# Search among crystals that contain scandium for a given band gap

Using r2SCAN+rVV10 in VASP, candidates from 13 crystals that contain scandium are calculated one after another until one has a band gap of 1.64 eV, within 0.10 eV. The table lists the volume per atom of every candidate, taken from earlier calculations.

```
candidate         volume per atom (Å³)
ScInN2 (R-3m)                     12.0
Sc2GaInN4 (Cmmm)                  11.3
ScAsTeSe2 (R3m)                   25.0
Sc3GaN4 (Cmmm)                    11.0
ScGeSbS4 (R3m)                    22.5
ScRhGe (P-62m)                    16.4
ScNiGe (P-62m)                    15.3
ScBN2 (R3m)                       10.0
ScBiTeSe2 (R3m)                   28.4
Sc2SeO2 (I4/mmm)                  14.7
Y6ScInN8 (P2/m)                   13.9
ScAlIn2N4 (Cm)                    13.8
LaScO3 (P3m1)                     13.7
```

Earlier results for crystals that contain scandium show that those with a larger volume per atom mostly have a smaller band gap. This guides the choice here.

For ScNiGe, the first candidate, the result is 0.00 eV. To bring the value up, ScBN2 follows, whose volume per atom of 10.0 Å³ is smaller. Result: 2.86 eV. The last two results, on a straight line, call for a volume per atom near 12.3 Å³. ScInN2 comes closest with 12.0 Å³ and gives 2.25 eV. Joining the last two results by a straight line points to a volume per atom of about 14.0 Å³. Among the rest, Y6ScInN8, at 13.9 Å³, is closest. Its result is 0.87 eV. On a straight line through the last two points, the target lies near a volume per atom of 12.8 Å³. LaScO3 (13.7 Å³) is nearest and yields 3.96 eV. That is too high, so a crystal with a larger volume per atom is next: ScAlIn2N4, at 13.8 Å³. It gives 1.66 eV. The match to 1.64 eV identifies this crystal as the one sought. Six runs were made in all.